**Finding a crystal with a chosen transverse speed of sound among crystals of two elements**

A transverse speed of sound of 2.0 km/s, to within 0.1 km/s, is sought among 11 crystals of two elements. Each candidate in turn is calculated with CHGNet 0.3.0 in the chgnet package.

Earlier calculations provide the mean nearest-neighbour distance of every candidate, as listed in the following table.

```
candidate             mean nearest-neighbour distance (Å)
ScAg (CsCl type)                                     2.98
Ni3Sb (Cu3Au type)                                   2.63
PtSn2 (fluorite)                                     2.82
WN (wurtzite)                                        2.04
MgSc (CsCl type)                                     3.10
Mg2Ni (antifluorite)                                 2.65
Ru3Mo (Cu3Au type)                                   2.73
LiPb (CsCl type)                                     3.08
AlN (rock salt)                                      2.03
CaZn5 (P6/mmm)                                       2.71
MoO3 (P4/nmm)                                        1.83
```

In earlier results for crystals of two elements, a lower transverse speed of sound was mostly found where the mean nearest-neighbour distance was larger. This relation, limited to crystals of two elements, is used to select candidates.

1. The first candidate is AlN, with a transverse speed of sound of 5.8 km/s.
2. Too high, so the search moves to a larger mean nearest-neighbour distance. MgSc, at 3.10 Å, yields 1.7 km/s.
3. A straight line through the last two results puts the target at a mean nearest-neighbour distance of about 3.02 Å. Of the candidates left, ScAg comes closest (2.98 Å), and it gives 0.9 km/s.
4. The result for ScAg moved away from the target, against the rule of thumb, so mean nearest-neighbour distance is not all that counts. The search continues. Since the result falls short of the target, Ni3Sb is chosen next for its smaller mean nearest-neighbour distance of 2.63 Å. Its value is 2.0 km/s.

The search therefore ends here, after four runs, with this crystal as the answer.